At which strain along [11-20] under uniaxial stress does the transverse strain of ZnCoTe2 (P-3m1) come to −0.311 %, within 0.060 %? We answer this with calculations using AM05 in VASP 6.6.1. The settings available for the runs were -1.5, -0.75, +0.75 and +1.5 %, and no others.

Our first run is at −0.75 %, and it comes out at 0.278 %. The value so far is too high. Since a crystal that is stretched in one direction usually shrinks across it, the next setting should lie on the side that corrects this, so we try +1.5 %, which gives −0.544 %. A linear estimate from the last two runs puts the target near +0.86 %, so we run at +0.75 %, the closest setting available, and get −0.281 %. With this result inside the tolerance, we can stop the search.